Selecting a crystal with a target formation energy from crystals of space group Pmmn

The aim is to identify, among 14 crystals of space group Pmmn, one with a formation energy of -0.61 eV/atom within 0.03 eV/atom, and to this end the candidates are calculated one at a time with PET-OMat-S in UPET. For each of the candidates, the mean nearest-neighbour distance is known from previous calculations, as summarised in the table that follows.

```
candidate  mean nearest-neighbour distance (Å)
NiPtGe                                  2.3882
NiGe                                    2.3840
MnCo                                    2.4289
ZrHfNbCN2                               2.2399
CoPd                                    2.5127
NiCu2Sn                                 2.6074
Cu2AuSn                                 2.7191
ZrSiN2                                  1.9756
CoNiSi4                                 2.3108
GaInN2                                  2.0029
Ti2SiC                                  2.1888
TiTaSiGe                                2.5779
NiSi                                    2.3525
Cu3Ag                                   2.5809
```

Previous results for crystals of space group Pmmn suggest a common trend: where the mean nearest-neighbour distance is larger, the formation energy is mostly higher as well, and the search draws on this. The search begins with NiCu2Sn, whose formation energy comes out as -0.06 eV/atom. The result is too high, so a candidate with a smaller mean nearest-neighbour distance is needed, and CoNiSi4, at 2.3108 Å, gives -0.43 eV/atom. From a straight line through the last two results, the target should correspond to a mean nearest-neighbour distance of roughly 2.1665 Å, and the nearest remaining candidate, Ti2SiC with 2.1888 Å, gives -0.60 eV/atom. This crystal thus meets the target of -0.61 eV/atom, which concludes the search.